# Locating a target band gap among crystals of space group R3

A band gap of 7.26 eV, within 0.20 eV, is sought among 11 crystals of space group R3, calculating the candidates one by one with GLLB-SC in GPAW. All structures used here had previously been relaxed with PBE. The table gives the known mean atomic mass of each candidate.

```
candidate   mean atomic mass (u)
NaLiNbSbS6                  43.7
Mg5ZnSe6                    55.1
GaIn2BiSe6                  98.2
Zn2CdS3                     56.6
Sc3GaO6                     30.1
ZnSn5Se6                    94.4
Ga5InN6                     45.6
Al3GaO6                     24.7
Ge3Sn3N8                    49.0
Ga2InBiO6                   55.9
Si3Ge3N8                    29.6
```

Earlier results for crystals of space group R3 show that those with a higher mean atomic mass mostly have a smaller band gap. The choice of candidate follows this rule.

For Ga2InBiO6, the first candidate, the band gap comes out as 3.35 eV. The result is too low, which points to a lower mean atomic mass. The next candidate is therefore Al3GaO6, with a mean atomic mass of 24.7 u, and it gives 7.30 eV. With this value inside the tolerance, the search is complete after two runs.